## A search of films with (10-10) faces for a prescribed surface energy

The question considered here is which of 10 films with (10-10) faces has a surface energy of 0.91 J/m², within 0.10 J/m². The surface energy is calculated for one candidate at a time with PET-OMAD-S in UPET. The table below gives, for each candidate, the mean nearest-neighbour distance obtained in earlier calculations.

| candidate | crystal structure | film | mean nearest-neighbour distance (Å) |
|---|---|---|---|
| Na2AgSn(10-10) | P6_3/mmc | 8.4 Å | 2.9201 |
| LiGaS2(10-10) | P-3m1 | 18.3 Å | 2.4572 |
| Ta2NbN3(10-10) | P-62m | 17.7 Å | 2.1700 |
| Li3YBi2(10-10) | P-3m1 | 8.1 Å | 2.8575 |
| V2AlC(10-10) | P6_3/mmc | 12.5 Å | 2.1532 |
| NiAgSn2(10-10) | P-3m1 | 10.8 Å | 2.5816 |
| Ti3Ta3Cu2Ru4(10-10) | P-3m1 | 7.6 Å | 2.5340 |
| NbN(10-10) | NiAs type | 10.3 Å | 2.1561 |
| ZrTi2N3(10-10) | P-3m1 | 8.0 Å | 2.0190 |
| CuSn(10-10) | NiAs type | 3.5 Å | 2.5362 |

The selection is guided by a trend found earlier for films with (10-10) faces: those with a larger mean nearest-neighbour distance tend to have a lower surface energy.

The first candidate is ZrTi2N3(10-10), for which the surface energy comes out as 2.97 J/m². This is too high, so a crystal with a larger mean nearest-neighbour distance is taken next: NiAgSn2(10-10), whose mean nearest-neighbour distance is 2.5816 Å. It gives 0.87 J/m². This crystal is the one sought, and the search concludes after two runs.